**Tuning the band gap of LaAlO3 (cubic perovskite) by biaxial strain in the (001) plane**

Task: find the biaxial strain in the (001) plane at which LaAlO3 (cubic perovskite) has a band gap of 2.988 eV ± 0.020 eV, using PBEsol in VASP. Runs can be done only at 0, +0.8, +1.6 and +2.4 %.

Starting point: 0 %, giving 3.426 eV.

Since the first run, at an extreme setting, came out too high, the search can only move in one direction. +1.6 % is next and yields 3.127 eV.

From a straight line through the last two points, the target lies at about +2.34 %. At +2.4 %, the nearest available setting, the run gives 2.988 eV.

The result is close enough to 2.988 eV, and the search ends here.